### Candidates for a given formation energy among crystals of space group C2/m that contain gallium

The question addressed is which of 12 crystals of space group C2/m that contain gallium has a formation energy of −0.5484 eV/atom, within 0.1000 eV/atom. The formation energy is calculated one candidate at a time with PBEsol in VASP. The following table lists the volume per atom of the candidates, taken from earlier calculations.

```
candidate,volume per atom (Å³)
SrYGa8,19.76
Al5Ga3,16.59
SrLaGa8,20.24
GaInTe3,30.56
Ga3Ag2Sn,18.59
GaPb,24.09
HfGa4O8,11.75
Al2Ga2SnO8,11.02
ScAl6GaN8,8.86
Al6GaInN8,9.05
Li2AlGaO4,8.46
Sc3Ga2InN6,10.85
```

In choosing candidates, use is made of earlier results for crystals of space group C2/m that contain gallium, in which a higher formation energy was mostly found where the volume per atom was larger. A first calculation was made for Al6GaInN8, giving −0.9557 eV/atom. Since the result was too low, HfGa4O8 was chosen next for its larger volume per atom of 11.75 Å³. A value of −2.3356 eV/atom was obtained. The result for HfGa4O8 moved away from the target, against the rule of thumb, so the volume per atom is evidently not all that counts. The search was continued. Since the result was too low, GaPb was chosen next for its larger volume per atom of 24.09 Å³. A value of 0.0568 eV/atom was obtained. A linear estimate from the last two results places the target near a volume per atom of 20.97 Å³. The closest remaining candidate is SrLaGa8, at 20.24 Å³, for which −0.4891 eV/atom was obtained. This crystal is therefore taken to be the one sought, and the search is concluded after four runs.